The goal is the share of As replaced by P that brings the lattice parameter a of AlInAs2 (P-4m2) to 4.1137 Å, within 0.0070 Å. We calculate with PBEsol in GPAW. A run is possible at 0, 25, 50, 75 and 100 %, and at no setting in between or beyond.

We start at 100 % and obtain 4.0069 Å. A value that is too low at the outermost setting leaves only one direction open. The search therefore tries 50 % next and obtains 4.0783 Å.

Drawing a straight line through the last two results, we expect the target at about 25 %. The run at 25 %, the nearest option, yields 4.1162 Å. The result is close enough to the target, and no further run is needed.